### Share of H replaced by I required for a target Young's modulus in LiH (rock salt)

We want to find the share of H replaced by I that brings the Young's modulus of LiH (rock salt) to 48.1 GPa, within 3.0 GPa. The Young's modulus is calculated with PBEsol, using Quantum ESPRESSO 7.5. Runs are possible at 0, 25, 75 and 100 % and at no other setting.

The search begins at 0 %. The result is 95.4 GPa.

The starting setting sat at the edge of what is available, and the value it produced is too high. That leaves only settings on one side. Running 25 % next gives 46.2 GPa.

That result is close enough to 48.1 GPa, and the search stops.